The task is to find which of 11 crystals of space group C2/m has a formation energy of −0.82 eV/atom, to within 0.08 eV/atom. The formation energy is calculated for one candidate at a time with PBE in GPAW.

Known values of mean atomic mass for the candidates are as follows.

| candidate | mean atomic mass (u) |
|---|---|
| AgAu3S2 | 127.15 |
| Mo3Si4Ge2 | 60.61 |
| CsRbLi4Cl6 | 38.24 |
| Ni5Te8 | 101.10 |
| Fe2PbAs2H2O10 | 37.10 |
| Hf5NbN6 | 89.12 |
| Mg3ZnF8 | 24.19 |
| Zr3Ti2VC6 | 41.03 |
| Mg5Al2 | 25.07 |
| Ca6InAu | 69.03 |
| Ge4Sn3S7 | 62.22 |

Past results for crystals of space group C2/m suggest that a higher mean atomic mass mostly means a higher formation energy, and this is used to guide the search.

1. First candidate: Fe2PbAs2H2O10, giving a formation energy of −1.13 eV/atom.
2. The value falls short of the target. We therefore moved to Zr3Ti2VC6, whose mean atomic mass is higher at 41.03 u, and obtained −0.78 eV/atom.

The result lies within tolerance of the target of −0.82 eV/atom, so the search closes with this crystal.